## Finding a crystal with a chosen effective hole mass among crystals of space group Cm

Here we search among crystals. There are 12 crystals of space group Cm to choose from. We want an effective hole mass of 2.05 mₑ (within 0.10 mₑ). Each calculation uses VASP 6.6.1 with r2SCAN and covers one candidate.

Before we start, here is the band gap of each candidate, taken from earlier calculations.

\begin{tabular}{lr}
\hline
candidate & band gap (eV) \\
\hline
Ga3SbAsP & 0.8 \\
Al3InO6 & 4.0 \\
CaMg2CdO4 & 2.3 \\
Al4In2SbAs3P2 & 1.2 \\
Al4In2P5N & 0.3 \\
Al5GaP4N2 & 0.6 \\
Ge4Sn4Te7Se & 0.4 \\
Zn5CdO6 & 0.9 \\
Zn2BeHg3S6 & 0.9 \\
CaMgMn3O8 & 1.9 \\
ScAl2InS6 & 1.8 \\
MgZn4CdTe6 & 1.6 \\
\hline
\end{tabular}

In earlier results for crystals of space group Cm, band gap and effective hole mass mostly rise together. So we pick candidates by their band gap. The first candidate is Al3InO6. Its effective hole mass comes out at 2.97 mₑ. Too high, so the next pick has a smaller band gap. That is CaMgMn3O8, at 1.9 eV, and it comes out at 5.20 mₑ. With CaMgMn3O8, we got further from the target, not closer. The rule of thumb failed here. Other factors matter besides the band gap. The search continues. Since the value exceeds the target, the next candidate should have a smaller band gap. This is Al4In2P5N, at 0.3 eV, which yields 0.28 mₑ. To bring the value up, the next candidate has a larger band gap: MgZn4CdTe6 (1.6 eV). The result is 0.34 mₑ. Since the value is too low, a crystal with a larger band gap is chosen next. This is ScAl2InS6, with 1.8 eV, and it gives 2.12 mₑ. This crystal meets the target, 2.05 mₑ, and we stop after five runs.